The minimum optical phonon frequency of LiAlO2 (R-3m) is to be brought to 233.7 cm⁻¹, within 1.0 cm⁻¹, by choosing the biaxial strain in the (0001) plane. Calculations use PET-OMat-S in UPET 0.3.1. Only the settings -1, -0.5, 0, +0.5 and +1 % are available for calculation.

A first calculation at 0 % gives 227.3 cm⁻¹. This value is too low. One run does not show which way to move, so a second run is made at +0.5 %. It gives 222.0 cm⁻¹.

A straight line through the last two runs reaches the target at about -0.60 %. The nearest available setting is -0.5 %, which gives 233.6 cm⁻¹. This result matches the target of 233.7 cm⁻¹ within the tolerance. The search ends here, after three runs.